# A search over the strain along [001] under uniaxial stress for a desired maximum zone-centre phonon frequency without LO shift in B4SbAsP2 (Pmm2)

Calculations with r2SCAN in VASP are used to find the strain along [001] under uniaxial stress at which the maximum zone-centre phonon frequency without LO shift of B4SbAsP2 (Pmm2) matches 728.38 cm⁻¹, with a tolerance of 0.90 cm⁻¹. Runs were possible at -1, 0, +1 and +2 % only, and the discussion below is confined to these settings.

A first run is made at 0 %, yielding 740.58 cm⁻¹. The result is too high. Since one run alone does not indicate the direction in which to proceed, a further calculation follows at +2 %, which yields 728.02 cm⁻¹.

This is sufficiently close to the target value of 728.38 cm⁻¹, and the search ends here. Interpolation between the calculated points indicates that exactly 728.38 cm⁻¹ would correspond to a setting of about +1.94 %.